**Finding the strain along [1-100] under uniaxial stress at which Al4C3 (R-3m) reaches a target minimum direct gap**

At which strain along [1-100] under uniaxial stress does the minimum direct gap of Al4C3 (R-3m) come to 2.336 eV, within 0.007 eV? This was determined from SCAN calculations in VASP 6.6.1. Structural relaxation had been carried out beforehand with r2SCAN. Only the settings -4.5, -3, -1.5 and 0 % are accessible in the present set of runs.

At -3 %, the initial calculation yields 2.258 eV. A second run at 0 %, made because the first value was too low and the direction not yet known, yields 2.335 eV. No further settings were tried, as this value falls within the tolerance. The search thus required two runs.